The task is to find the share of Mg replaced by Zn at which MgCN2 (R-3m) has a lattice parameter c of 14.132 Å. A result within 0.004 Å counts. We use PET-OMat-S in UPET 0.3.1. The available settings are 0, 25, 50, 75 and 100 %. No values in between can be computed here.

We begin with a run at 25 %. It returns 14.205 Å. The value is above the target. With a single point we cannot yet see the direction. We try 0 %. The result is 14.207 Å. The last step went the wrong way. So we go to the other side, to 50 %. It gives 14.192 Å. We moved toward the target but stopped short. The next run is at 100 %, further on. The result is 14.131 Å. This is within the tolerance, and the search ends. In total we made four runs.